**Finding the biaxial strain in the (0001) plane that gives MgCdTe2 (P3m1) the wanted in-plane stress**

The goal is an in-plane stress of 0.705 GPa for MgCdTe2 (P3m1), within 0.090 GPa. We change the biaxial strain in the (0001) plane and calculate the in-plane stress with PBE+D3(BJ), using SIESTA. The available settings are -1.6, -0.8, +0.8 and +1.6 %. No other values can be used.

Run 1 is at +0.8 %. We get 0.522 GPa. So far the result is too low. We use a known fact here: more stretching needs more tensile stress. This points to +1.6 %, which gives 0.963 GPa. We stop here. The target of 0.705 GPa lies between the values from +0.8 % and +1.6 %, and no setting lies between them. Both values are outside the tolerance. +0.8 % comes closest with 0.522 GPa. Interpolation gives an estimate of about +1.13 %.